### Searching crystals that contain copper for a chosen maximum atomic spin moment

Using Quantum ESPRESSO with PBE, the maximum atomic spin moment is calculated for one candidate at a time, to find which of 13 crystals that contain copper has a value of 2.592 μB, within 0.100 μB.

The mean nearest-neighbour distance of each candidate is already known from earlier calculations and is listed in the table below.

```
candidate  structure  mean nearest-neighbour distance (Å)
V2CuAuTe4      P-6m2                                2.596
CoCu3Ag         Imm2                                2.537
AlCoCu2        P-3m1                                2.572
Cu3RhN         Pm-3m                                2.090
CoCu6Pt        P-6m2                                2.566
CdCuO2           R3m                                2.037
NiCu         WC type                                2.506
ZnCuF4        I4/mcm                                1.976
Co2Cu2N       P4/mmm                                2.039
Mn6CuPt5        Pmmm                                2.682
MnNi4Cu3      I4/mmm                                2.519
Li2CuW2O8        P-1                                1.885
Zn3Cu2O5         R3m                                1.974
```

For crystals that contain copper, previous calculations suggest that a larger mean nearest-neighbour distance usually goes together with a larger maximum atomic spin moment. The search made use of this trend. The first candidate is Zn3Cu2O5, and its maximum atomic spin moment comes out as 0.039 μB. This is too low, so the next candidate has a larger mean nearest-neighbour distance: V2CuAuTe4, with 2.596 Å. It gives 2.033 μB. The result lies below the target, so Mn6CuPt5 is tried next, as its mean nearest-neighbour distance is larger (2.682 Å). It gives 3.824 μB. At this point the search has to end. The results so far, read together with the rule we followed, point to a mean nearest-neighbour distance somewhere between 2.596 Å and 2.682 Å, but there is no candidate left to try in that interval. Of the three runs, the one for V2CuAuTe4 came nearest, giving 2.033 μB.